Find which of 10 crystals of three elements has a minimum direct gap within 0.20 eV of 7.35 eV. Each candidate is calculated in turn, using LDA in SIESTA.

Known values of mean atomic mass for the candidates:

| candidate | mean atomic mass (u) |
|---|---|
| TaO2F (P4_2/mmc) | 58.0 |
| CoSbS (P2_13) | 70.9 |
| HfSeS (P6_3mc) | 96.5 |
| AlGa2N3 (Cc) | 34.7 |
| ZnAl2S4 (spinel) | 35.4 |
| Si14GeSn (P-42m) | 36.5 |
| AgNbO3 (P4mm) | 49.8 |
| RbZnF3 (cubic perovskite) | 41.6 |
| KYF4 (R-3m) | 34.0 |
| GeSnC2 (P-6m2) | 53.8 |

Among crystals of three elements, a higher mean atomic mass has mostly gone with a smaller minimum direct gap in earlier results, and we use this to choose.

1. First, AlGa2N3: 2.82 eV.
2. The result is too low, so a crystal with a lower mean atomic mass comes next: KYF4, with a mean atomic mass of 34.0 u. It gives 7.26 eV.

KYF4 meets the target with 7.26 eV, after two runs.